### Choosing the strain along [0001] under uniaxial stress for a set transverse strain in Sc2AlGaO6 (P-6m2)

This search looks for the strain along [0001] under uniaxial stress that gives Sc2AlGaO6 (P-6m2) a transverse strain of 0.51 % ± 0.05 %. The runs are made with PBEsol in VASP 6.6.1. Results can be obtained at -1.6, -0.8, +0.8 and +1.6 % only.

The search starts at +1.6 %. The result is −0.47 %. So far the value is too low. It is known that a crystal that is stretched in one direction usually shrinks across it. This points to −0.8 % as the next setting. The result is 0.25 %. The linear estimate from the last two runs is about −1.67 %. The next run uses the nearest available setting, −1.6 %, and gives 0.52 %. This is within the tolerance of the target. The search ends with three runs in total.

The table lists each run described above, in order.

| strain (%) | transverse strain (%) |
|---|---|
| 1.6 | −0.47 |
| −0.8 | 0.25 |
| −1.6 | 0.52 |